The search concerns 12 crystals of two elements, and the goal is a maximum zone-centre phonon frequency without LO shift of 256.6 cm⁻¹, within 20.0 cm⁻¹. With revPBE+D3 in SIESTA, the candidates are calculated one at a time.

For every candidate the volume per atom is already known from earlier calculations. The table below collects these values.

| candidate | structure | volume per atom (Å³) |
|---|---|---|
| HgTe | wurtzite | 35.158 |
| BN | wurtzite | 5.930 |
| CdS | zinc blende | 24.612 |
| HgSe | wurtzite | 29.314 |
| LaBr3 | P6_3/m | 31.051 |
| LaCl3 | P6_3/m | 26.503 |
| ZnSe | wurtzite | 23.143 |
| LaI3 | P6_3/m | 39.291 |
| ZnO | wurtzite | 12.376 |
| Cu2O | Pn-3m | 13.294 |
| ZnS | wurtzite | 19.656 |
| HgS | wurtzite | 25.599 |

In the search that follows, one guide is the trend seen earlier for crystals of two elements: where the volume per atom is larger, the maximum zone-centre phonon frequency without LO shift is mostly lower.

We begin with Cu2O, which gives 618.6 cm⁻¹.

The result lies above the target. The next candidate therefore has a larger volume per atom, namely LaCl3 at 26.503 Å³, and gives 260.7 cm⁻¹.

The crystal sought is therefore this one, found within the tolerance of the target after two runs.